For AgHgAsS3 (Cc), the biaxial strain in the (001) plane giving a strain normal to the plane of −0.835 %, within 0.090 %, was sought. The runs used PBE in GPAW. Runs were available for -1, -0.5, +0.5 and +1 %, and only for these.

The run at +0.5 % came first and yielded −0.440 %. +1 % was run next and gave −0.869 %. It lay on the side indicated by physics, since a crystal that is stretched in a plane usually gets thinner across it and the value so far had been too high. The search ended here, since the result was within the tolerance.